Target: a density of 6.94 g/cm³ ± 0.01 g/cm³ for EuSnN2 (P3m1). Parameter varied: biaxial strain in the (10-10) plane. Method: MACE-MPA-0, MACE. Calculations can be carried out at the following settings only: -3, -2, -1 and 0 %.

Run 1, at 0 %, gives 6.91 g/cm³. The current result is too low. It is known that stretching a crystal usually lowers its density, so the search moves to -1 %, where the value is 6.94 g/cm³. This is within the tolerance, and the search ends.